Adjusting the biaxial strain in the (0001) plane to set the mean nearest-neighbour distance of Si5Ge2Sn (P3m1)

At which biaxial strain in the (0001) plane does the mean nearest-neighbour distance of Si5Ge2Sn (P3m1) reach 2.409 Å, within 0.001 Å? Calculations with PBEsol in VASP answer this. For this question the available settings are -1.6, -0.8, 0, +0.8 and +1.6 %, and the answer must be drawn from among them.

We begin at 0 % and obtain 2.404 Å. It helps here to recall that stretching a crystal usually moves its atoms apart. The value obtained so far is too low, so the next run uses +0.8 %, on the side this indicates, and yields 2.410 Å. With this result inside the tolerance, the search is complete. It took two runs. For completeness, interpolation between the runs gives about +0.667 % for exactly 2.409 Å.